## Determination of the pressure that gave FeCoPt (Imm2) the wanted lattice parameter c

For FeCoPt (Imm2), the pressure was sought at which the lattice parameter c equalled 7.6538 Å to within 0.0040 Å. All runs used EAM in LAMMPS 22 Jul 2025. Only the settings 0, 2, 4 and 6 GPa were available for runs.

A first calculation at 0 GPa returned 7.7245 Å. The last result was too high. The next setting, 4 GPa, was chosen on the side indicated by the fact that pressure usually shortens the lattice parameters. It gave 7.6764 Å. A straight line through the last two runs reached the target at about 5.9 GPa. The nearest available setting was 6 GPa, which gave 7.6532 Å. That value lay within the tolerance, and the search was closed.